# Dependence of the strain normal to the plane of SrPbF4 (R-3m) on biaxial strain in the (0001) plane

A series of MACE-MPA-0 calculations with MACE was used to identify the biaxial strain in the (0001) plane at which the strain normal to the plane of SrPbF4 (R-3m) comes to −1.886 %, within 0.200 %. Calculations are available only at the following settings: -2, -1, +1 and +2 %.

The search started at +1 % with a result of −0.987 %.

It is known that a crystal that is stretched in a plane usually gets thinner across it. As the value so far was too high, the search moved to +2 %, where the result was −1.932 %.

This agrees with the target of −1.886 % within the tolerance, and the search ends after two runs.